Target density for Li3BiS3 (R3c): search over pressure

For Li3BiS3 (R3c), the pressure giving a density of 4.804 g/cm³ within 0.080 g/cm³ is located by calculations with MACE-MPA-0 in MACE 0.3.16. Calculations are available only at the following settings: 0, 5, 10, 15 and 20 GPa.

At 0 GPa, the first run yields 3.772 g/cm³. It is known that pressure raises the density. As the value was too low, the search moved to 10 GPa, and the result was 4.826 g/cm³. The deviation from the target is within the tolerance. The search therefore ends. Between the runs, the interpolated setting for exactly 4.804 g/cm³ is about 9.79 GPa.